A target lattice parameter a among crystals of space group Pm-3

Which of these 13 crystals of space group Pm-3 has a lattice parameter a of 4.768 Å, within 0.030 Å? We calculate the lattice parameter a one candidate at a time with PBE in VASP 6.6.1.

We already have the mean atomic mass of each candidate, shown below.

\begin{tabular}{lr}
\hline
candidate & mean atomic mass (u) \\
\hline
Ta6GaPb & 170.33 \\
Nb6AuIr & 118.33 \\
V6FeNi & 52.52 \\
NiRhMo6 & 92.16 \\
Mn6AlSi & 48.09 \\
Nb6GaPb & 104.29 \\
Ta6AlSi & 142.60 \\
V6GaPb & 72.82 \\
V6PtSi & 66.10 \\
V6SnSb & 68.27 \\
AuIrMo6 & 120.61 \\
Mn6AlIn & 58.93 \\
AlPtW6 & 165.64 \\
\hline
\end{tabular}

The choice follows a trend seen for crystals of space group Pm-3. Earlier results show that a higher mean atomic mass mostly comes with a larger lattice parameter a. For Ta6GaPb, the first candidate, the lattice parameter a is 5.290 Å. Too high. We move to a lower mean atomic mass and take NiRhMo6, with 92.16 u, which gives 4.936 Å. Drawing a line through the last two points, the target sits near a mean atomic mass of 55.06 u. V6FeNi comes closest with 52.52 u and gives 4.657 Å. A linear estimate through the last two points suggests a mean atomic mass near 68.29 u. V6SnSb, with 68.27 u, is the nearest candidate left, and it gives 4.948 Å. From the last two results, a straight line gives a mean atomic mass of about 58.53 u. Closest among the rest is Mn6AlIn at 58.93 u, which gives 4.638 Å. A straight line through the last two results puts the target at a mean atomic mass of about 62.85 u. The nearest remaining candidate is V6PtSi, at 66.10 u, and it gives 4.761 Å. The search stops with this crystal, since it is the one we were looking for.